**Picking a crystal by minimum direct gap among films that contain arsenic**

Task: among 13 films that contain arsenic, find one with a minimum direct gap of 0.72 eV, within 0.05 eV. Each candidate is calculated separately with r2SCAN in VASP.

Before starting, look at the mean nearest-neighbour distance of the candidates, which earlier calculations provide:

\begin{tabular}{lrrr}
\hline
candidate & crystal structure & film & mean nearest-neighbour distance (Å) \\
\hline
AlIn2AsP2(010) & Cm & 6.2 Å & 2.4313 \\
AlIn2SbAs2(010) & Imm2 & 6.4 Å & 2.6111 \\
AlGa2As2P(010) & Imm2 & 7.9 Å & 2.3864 \\
Al3GaBiAs3(11-20) & R3m & 8.3 Å & 2.4748 \\
CaAgAs(11-20) & P6\_3/mmc & 8.8 Å & 2.6938 \\
AlCdAsSe(11-20) & R3m & 6.2 Å & 2.4499 \\
AlAs(110) & – & 12 Å, As at the surface & 2.4366 \\
Al2In3As3P2(010) & Cm & 6.2 Å & 2.4379 \\
AlGaAsP(11-20) & P3m1 & 7.9 Å & 2.3582 \\
Al2InSbAs2(100) & Imm2 & 4.2 Å & 2.4617 \\
In2AsP(11-20) & P3m1 & 6.3 Å & 2.5567 \\
AlIn2As3(010) & Imm2 & 12.6 Å & 2.5209 \\
Al2AsN(010) & Cm & 3.6 Å & 1.9454 \\
\hline
\end{tabular}

Earlier results for films that contain arsenic show that those with a larger mean nearest-neighbour distance mostly have a smaller minimum direct gap, and this guides the choice.

Starting with AlGaAsP(11-20), the result is 2.00 eV. Since the result is too high, we pick a crystal with a larger mean nearest-neighbour distance, namely AlIn2SbAs2(010) (2.6111 Å), and get 0.91 eV. From a linear estimate based on the last two results, the target lies near a mean nearest-neighbour distance of 2.6552 Å. We take CaAgAs(11-20) (2.6938 Å) and get 0.50 eV. Here the search comes to an end without finding a suitable crystal. Based on the results and on the rule used to choose candidates, a mean nearest-neighbour distance between 2.6111 Å and 2.6938 Å would be needed, but none of the untried candidates has one. For reference, the closest result was for AlIn2SbAs2(010), at 0.91 eV.